The question was which of 13 crystals that contain bismuth would reach a volume per atom of 29.70 Å³, to within 0.80 Å³. To answer it, the volume per atom was calculated for one candidate after another with PBE, using CP2K.

The mean atomic mass of each candidate was already known and is listed in the following table.

| candidate | mean atomic mass (u) |
|---|---|
| TaNb3Bi2As2 (Cm) | 128.43 |
| TaBiN2Cl2 (Cmmm) | 81.47 |
| BiHS (P4/nmm) | 80.68 |
| K2AuBi (Cmcm) | 121.04 |
| ScBiN2 (C2/m) | 70.49 |
| TaInBiSbO8 (Cm) | 62.88 |
| LaV2BiO8 (I-4m2) | 48.15 |
| Bi2Te2O (P4/nmm) | 137.83 |
| Sn2Bi2Se5 (Cm) | 116.69 |
| ScFe2BiO6 (R3) | 46.16 |
| Y4AlPd4Bi (P4/m) | 101.73 |
| PtBi (NiAs type) | 202.03 |
| Ca4InBi (P4mm) | 80.69 |

For crystals that contain bismuth, earlier results had shown that a higher mean atomic mass mostly went with a larger volume per atom. The next candidate was chosen with this in mind.

The first calculation was for Y4AlPd4Bi, and the result was 22.51 Å³. To bring the value up, a candidate with a higher mean atomic mass was needed. The choice was Bi2Te2O, at 137.83 u, and its result was 29.46 Å³. This was the crystal that was being looked for, so the search ended.